At which strain along [11-20] under uniaxial stress does the minimum direct gap of AlN (wurtzite) come to 3.92 eV? The answer is found by calculations with WC in SIESTA 5.4.2. A deviation of up to 0.01 eV is accepted. Only the settings 0, +1.2, +2.4 and +3.6 % are available for runs.

A first calculation is made at 0 %. It returns 4.21 eV. The first run used the setting at one end of the range, and its value is too high. Only settings on one side of it remain. The next run uses +1.2 %. It gives 4.12 eV. The linear estimate through the two latest points is +3.9 %. Rounded to an available setting, this is +3.6 %. The calculation there gives 3.92 eV. The result is close enough to the target. The search finishes after three runs.